Finding the share of Al replaced by B that gives InAlN2 (P3m1) a wanted mean nearest-neighbour distance

We want to find the share of Al replaced by B at which the mean nearest-neighbour distance of InAlN2 (P3m1) reaches 1.704 Å, within 0.010 Å. To answer this, we run calculations with PET-OMAD-S in UPET. The calculations are possible at 0, 33.3, 66.7 and 100 % and at no other setting.

We start at 0 % and obtain 1.955 Å.

I start at one end of the range, and the result is too high. This leaves settings on one side only. With 66.7 %, the value becomes 1.760 Å.

The last two runs suggest, by a straight line, that the target lies at about 86 %. We therefore run at 100 %, the closest available choice, and get 1.705 Å.

Since the value is within the tolerance, the search ends.